We looked for a crystal with a band gap of 1.7 eV, within 0.1 eV, among 10 films that contain oxygen. Each candidate was calculated in turn with PBEsol in the unnamed plane-wave code.

Values of the mean nearest-neighbour distance, known for each candidate from earlier work, are given in the table below.

```
candidate          crystal structure                     film  mean nearest-neighbour distance (Å)
NaTaO3(11-20)                    R3c                   11.0 Å                                 1.98
TiZnO3(0001)                     R-3                    9.2 Å                                 1.88
TiIrO4(100)                        –   10 Å, O at the surface                                 1.92
Sr2HfRuO6(100)                  I4/m                   11.2 Å                                 2.06
CuScO2(11-20)                      –  10 Å, Sc at the surface                                 1.86
Cr2Ag3AuO4(10-10)                  –  10 Å, Au at the surface                                 2.04
Nb3W3S2O10(100)                    –   10 Å, S at the surface                                 2.03
TiWO5(100)                    Pmn2_1                    5.7 Å                                 1.78
ZrGe2O6(10-11)                     –   12 Å, O at the surface                                 1.88
LaTaSi2O8(100)                 I-4m2                   10.3 Å                                 1.73
```

The selection was guided by earlier results for films that contain oxygen, in which the band gap was mostly smaller where the mean nearest-neighbour distance was larger.

For Sr2HfRuO6(100), the first candidate, the band gap was 0.0 eV. The value lay below the target. The next candidate therefore had a smaller mean nearest-neighbour distance: TiIrO4(100), with 1.92 Å, which gave 0.0 eV. Too low a value led to TiWO5(100), whose mean nearest-neighbour distance of 1.78 Å was smaller. The calculation gave 1.7 eV. This result met the target of 1.7 eV within the tolerance, so the crystal sought had been identified after three runs.